Searching among crystals that contain niobium for a crystal with a chosen minimum direct gap

The aim is to find which of 16 crystals that contain niobium has a minimum direct gap of 2.96 eV, within 0.09 eV, calculating one candidate at a time with rev-vdW-DF2 in VASP.

Earlier calculations already provide mean nearest-neighbour distance for all candidates, summarised in this table.

\begin{tabular}{lr}
\hline
candidate & mean nearest-neighbour distance (Å) \\
\hline
LaNbPb2O6 (Pmm2) & 2.092 \\
NbReW2Te8 (Pmm2) & 2.731 \\
NbPb2BiO6 (Pmm2) & 2.091 \\
NbS3 (P-1) & 2.261 \\
NbS2Br2 (P-1) & 2.401 \\
NbPb2SbO6 (Pmm2) & 2.063 \\
NbBO4 (Cmmm) & 1.606 \\
ScNbPb2O6 (Pmm2) & 2.053 \\
NbAlTe4 (I222) & 2.639 \\
NbCl3O (P4\_2/mnm) & 2.194 \\
NbReW2S8 (Pmm2) & 2.413 \\
NbInF8 (Amm2) & 1.986 \\
K2TaNbO6 (R3m) & 2.124 \\
NbSn2BiO6 (R3) & 2.076 \\
NbPb3PO8 (R3m) & 1.868 \\
ScNbO4 (P-4m2) & 2.027 \\
\hline
\end{tabular}

For crystals that contain niobium, earlier results indicate that minimum direct gap mostly falls where mean nearest-neighbour distance is larger. The search uses this to pick candidates. For the first candidate, NbAlTe4, the minimum direct gap comes out at 0.59 eV. Too low. Next is NbPb3PO8, whose mean nearest-neighbour distance of 1.868 Å is smaller, with a result of 2.92 eV. Being within the tolerance, this crystal concludes the search.